## Lattice parameter b of LuYZrTa (Pmm2) as a function of pressure

The question here is at which pressure the lattice parameter b of LuYZrTa (Pmm2) reaches 5.112 Å, within 0.007 Å. We answer it with calculations using r2SCAN in VASP 6.6.1. Calculations are available only at the following settings: 0, 2, 4 and 8 GPa.

Starting at 0 GPa, we obtain 5.146 Å. Given that the value is too high and that pressure usually shortens the lattice parameters, the appropriate next setting is 4 GPa. It yields 5.074 Å.

From a linear estimate based on the last two runs, the target should lie at about 1.9 GPa. Running at 2 GPa, the closest available setting, gives 5.109 Å. That is close enough to the target of 5.112 Å, and the search ends after three runs.